# On the dependence of the shear modulus of WN2 (P-6m2) on share of N replaced by P

For WN2 (P-6m2), we seek the share of N replaced by P that brings the shear modulus to 85 GPa, allowing a deviation of 8 GPa. The values come from UPET calculations with PET-OMat-S. Calculations are available at 0, 25, 50, 75 and 100 % and at no other settings.

We begin at 0 %, where the calculation yields 215 GPa. Too high a value from the first run, made at the end of the available range, leaves only one direction open. The next run therefore uses 25 % and gives 152 GPa. A straight line through the last two runs reaches the target at about 52 %. The nearest available setting is 50 %, which gives 136 GPa. The last step went in the right direction but not far enough, so the next run goes further, to 75 %. It gives 86 GPa. Here the result agrees with the target of 85 GPa to within the tolerance, and the search closes after four runs.